## Looking among crystals of space group P4/nmm for a set volume per atom

Which of 12 crystals of space group P4/nmm has a volume per atom of 27.7 Å³, to within 0.8 Å³? The volume per atom is calculated with PBEsol in VASP 6.6.1, one candidate at a time. Each candidate's mean atomic mass is known beforehand. The values are as follows.

\begin{tabular}{lr}
\hline
candidate & mean atomic mass (u) \\
\hline
MgI & 75.60 \\
LuIO & 105.96 \\
SrClF & 47.36 \\
NiO & 37.35 \\
WO3 & 57.96 \\
BaMgSbF & 75.60 \\
P & 30.97 \\
PbO & 111.60 \\
BaTe & 132.47 \\
BaZnSbF & 85.87 \\
NaLaTe2 & 104.27 \\
LiBiSe2 & 93.47 \\
\hline
\end{tabular}

For crystals of space group P4/nmm, earlier results link a higher mean atomic mass with a larger volume per atom in most cases. That trend steers the choice of candidate.

BaZnSbF is calculated first and gives 23.6 Å³. Below the target, so the search moves to a higher mean atomic mass. NaLaTe2, with 104.27 u, gives 34.0 Å³. On a linear estimate the target needs a mean atomic mass of about 93.12 u. Among the remaining candidates, LiBiSe2 is closest at 93.47 u. Its result is 24.7 Å³. The search stops here without a result. The target was 27.7 Å³. Going by the rule and the values gathered, the mean atomic mass should lie between 93.47 u and 104.27 u, yet no candidate still to be tried falls within those bounds. LiBiSe2 came closest, at 24.7 Å³.